Target ionisation energy among films with (100) faces

We search 17 films with (100) faces for an ionisation energy of 8.277 eV within 0.200 eV. The ionisation energy of each candidate is calculated separately with HSE06@PBE in GPAW. The crystal structures had been relaxed beforehand with a different method, PBE. Previous calculations give the band gap of all candidates. They are shown in the following table.

| candidate | crystal structure | film | band gap (eV) |
|---|---|---|---|
| Mg4ZnS5(100) | C2/m | 10.6 Å | 2.3 |
| GeO2(100) | Pbcn | 6.6 Å | 3.5 |
| KMgSb(100) | P4/nmm | 9.7 Å | 1.5 |
| AlGa4P5(100) | I-4 | 17.4 Å | 1.9 |
| TeO3(100) | Pnma | 13.2 Å | 1.7 |
| YAlGaN3(100) | P2_1 | 5.1 Å | 2.5 |
| SnO2(100) | Pbcn | 9.6 Å | 2.5 |
| MgO(100) | P4_2/mnm | 13.9 Å | 4.5 |
| Te5Se(100) | P2 | 5.8 Å | 1.1 |
| HfO2(100) | Pca2_1 | 10.6 Å | 5.9 |
| AlIn4P5(100) | I-4 | 18.5 Å | 1.6 |
| Al2GaAs2P(100) | I-4m2 | 6.0 Å | 0.9 |
| Li3PS4(100) | I-42m | 5.6 Å | 3.8 |
| Nb2O5(100) | C2/m | 12.9 Å | 3.5 |
| GaAlN2(100) | Pmn2_1 | 9.5 Å | 3.6 |
| As2Te3(100) | C2/m | 20.9 Å | 0.9 |
| MgZnF4(100) | Cmmm | 10.1 Å | 6.5 |

For films with (100) faces, earlier results link the band gap to the ionisation energy. Those with a larger band gap mostly have a higher ionisation energy. The search makes use of this trend. The first candidate is AlGa4P5(100), with an ionisation energy of 5.050 eV. Too low a result calls for a larger band gap. The candidate MgO(100), at 4.5 eV, gives 6.827 eV. The value lies below the target. The next choice is HfO2(100), with a larger band gap of 5.9 eV. It gives 8.291 eV. This crystal meets the target within the tolerance. The search is complete.